### Finding the share of Pd replaced by Pt that gives PdSe2 (Pa-3) the volume per atom we want

Here we're looking for the share of Pd replaced by Pt that gives PdSe2 (Pa-3) a volume per atom of 20.280 Å³, within 0.020 Å³. The calculations are done with MACE-MPA-0 in MACE 0.3.16. Keep in mind that the choices are 0, 25, 50, 75 and 100 %. We can't do a run at any other setting.

At 100 %, the result is 19.976 Å³.
Here the first run already used the outermost setting and landed too low. With only one side left to try, we take 50 %, and the result is 20.142 Å³.
A straight line through the last two runs hits the target at about 8 %. The nearest setting we can use is 0 %, which gives 20.419 Å³.
The linear estimate from the last two runs puts the target at about 25 %. At 25 %, the nearest option, we get 20.282 Å³.
This is close enough to 20.280 Å³, within the tolerance, so the search is done after four runs.

The table below lists every run described so far, in the order it was made.

| share replaced (%) | volume per atom (Å³) |
|---|---|
| 100 | 19.976 |
| 50 | 20.142 |
| 0 | 20.419 |
| 25 | 20.282 |